The task is to find the share of O replaced by N at which MoO3 (P2_1/m) has a distance to the site's neighbours of 1.8019 Å, within 0.0020 Å, using rev-vdW-DF2 in VASP. Calculations are available only at 0, 4.17, 8.33 and 16.67 %.

The search starts at 8.33 %, which gives 1.8084 Å.

The result lies above the target, and one run cannot tell which way to move. Trying 4.17 % gives 1.8022 Å. That is close enough to 1.8019 Å. The search needed two runs in all.